## Tuning Sn2BrN (single layer) to a set formation energy through the share of Sn replaced by Ge

This entry searches for the share of Sn replaced by Ge at which Sn2BrN (single layer) has a formation energy of −0.0675 eV/atom, within 0.0020 eV/atom. All runs use PBE in GPAW. Runs are available only at 0, 25, 50, 75 and 100 %.

Run 1 at 0 % gives −0.1348 eV/atom. First run: extreme setting, value too low. Remaining settings lie on one side. Run at 25 % gives −0.1129 eV/atom. A linear estimate from the last two runs puts the target at about 77 %. The next run is at 75 %, the nearest setting. Result: −0.0672 eV/atom. This is within the tolerance. The search ends.